### Y4MgZnS8 (F-43m): mean nearest-neighbour distance against strain along [111] under uniaxial stress

Task: find the strain along [111] under uniaxial stress at which Y4MgZnS8 (F-43m) has a mean nearest-neighbour distance of 2.526 Å, within 0.001 Å. The runs use r2SCAN in VASP 6.6.1. We can run the calculation at -0.75, 0, +0.75 and +1.5 % only.

The calculation at 0 % comes first. It gives 2.523 Å. The current value is too low. Physics tells us that stretching a crystal usually moves its atoms apart. This points to +0.75 %, which gives 2.526 Å. This is within the tolerance. The search ends.